At what biaxial strain in the (110) plane does the mean nearest-neighbour distance of AlBN2 (P-4m2) come to 1.7025 Å, within a tolerance of 0.0009 Å? This is settled by calculations at the r2SCAN+D3(BJ) level in GPAW. Calculations are, however, available only at -1, 0, +1 and +2 %, so the answer must be drawn from these settings alone.

The first run, at 0 %, gives 1.6911 Å. It is known that stretching a crystal usually moves its atoms apart. As the result obtained so far is too low, the search moves accordingly to +2 %, where the value is 1.7029 Å. The result lies within the tolerance, so no further runs are needed.